Exercise: searching crystals that contain calcium for a wanted bulk modulus

We have 11 crystals that contain calcium. We look for one with a bulk modulus of 59 GPa, within 7 GPa. Each candidate is calculated separately with PBE, using GPAW.

From earlier calculations, each candidate has a known formation energy. The table gives them.

| candidate | structure | formation energy (eV/atom) |
|---|---|---|
| CaLu2S4 | spinel | −2.042 |
| CaV2O6 | Fm-3m | −2.331 |
| Ca3Ag3BiP2 | P-6 | −0.665 |
| CaSiO3 | cubic perovskite | −2.729 |
| BaCa3S | Pm-3m | −0.639 |
| CaMgH4 | P2_1/m | −0.346 |
| Sr3CaS4 | Pm-3m | −2.144 |
| CaMgTe4 | P2_1/c | −0.790 |
| K2Ca2AsP | P4mm | −0.831 |
| CaCdPCl | Pmm2 | −1.002 |
| Ca4TeCI2 | C2/m | −1.047 |

Earlier results for crystals that contain calcium show that those with a higher formation energy mostly have a lower bulk modulus. We use this to choose the next candidate.

First we calculate BaCa3S. This gives 23 GPa. Too low. We move to a lower formation energy and choose Ca4TeCI2 (−1.047 eV/atom). This gives 27 GPa. The result lies below the target. So we turn to CaLu2S4, which has a lower formation energy of −2.042 eV/atom. Its value is 61 GPa. So this is the crystal we wanted. The search took three runs.